# Selecting from crystals that contain lead by formation energy

This search covers 13 crystals that contain lead, and the aim is a formation energy of −1.21 eV/atom within 0.09 eV/atom. Candidates are calculated one by one with MACE-MPA-0+D3(BJ) in MACE. For each candidate, the volume per atom is already known from earlier calculations:

| candidate | volume per atom (Å³) |
|---|---|
| HfAl2PbO6 (P4/mmm) | 10.3 |
| CsRbPb2I6 (P4/mmm) | 50.2 |
| BaZrHfPbO6 (I-4) | 14.5 |
| BaCu4PbO4 (I-4m2) | 15.7 |
| ZrTiPb2O6 (P4/mmm) | 13.5 |
| SrTi2PbO6 (Fm-3m) | 12.2 |
| Zr2TiSnPb4O12 (I4mm) | 14.1 |
| SrTi2PbO6 (I-42m) | 12.2 |
| Al2SnPbO6 (Imm2) | 10.9 |
| Mg2PbI6 (R3m) | 36.1 |
| ZnPbTeSe (R3m) | 32.4 |
| SnPbI6 (R3) | 41.5 |
| PbZrO3 (cubic perovskite) | 14.7 |

For crystals that contain lead, earlier results point to a link: a larger volume per atom usually comes with a higher formation energy. The search uses this as a guide. Starting with BaZrHfPbO6, the calculation gives −3.13 eV/atom. Too low. Next comes SnPbI6, whose volume per atom is larger, at 41.5 Å³, and its result is −0.78 eV/atom. According to a straight line through the last two points, a volume per atom of about 36.6 Å³ should meet the target. The closest remaining choice, Mg2PbI6 at 36.1 Å³, gives −1.24 eV/atom. That value lies close enough to −1.21 eV/atom, and this crystal ends the search after three runs.